**Locating a prescribed mean nearest-neighbour distance within crystals that contain hafnium**

Among 11 crystals that contain hafnium, one with a mean nearest-neighbour distance of 2.547 Å, within 0.030 Å, is wanted. Calculations with PBE in GPAW 26.7.0 treat one candidate at a time. We know the mean atomic mass of all candidates beforehand. It is given in the table.

```
candidate           mean atomic mass (u)
HfSiSe (P4/nmm)                       95
HfTi2N3 (I4/mmm)                      53
ZrHfVRe3 (P6_3mc)                    147
HfAlNi (P-62m)                        88
Mg4HfSiO8 (C2/m)                      31
HfNbSi4 (Amm2)                        64
HfTiPb2O6 (Imm2)                      74
HfNbPb2O6 (P4/mmm)                    78
HfTiSi2C4 (P3m1)                      41
HfRe2 (P6_3/mmc)                     184
HfMoCN (P3m1)                         75
```

Earlier results for crystals that contain hafnium show that those with a higher mean atomic mass mostly have a larger mean nearest-neighbour distance. This trend guides the choice of the next candidate. A first calculation for HfSiSe gives a mean nearest-neighbour distance of 2.674 Å. The value lies above the target. A lower mean atomic mass is called for, and HfNbPb2O6, at 78 u, gives 2.219 Å. A linear estimate gives a mean atomic mass of about 90 u for the target. Of the candidates left, HfAlNi lies closest, at 88 u. It gives 2.573 Å. This meets the target of 2.547 Å within the tolerance. The crystal sought has been found after three runs.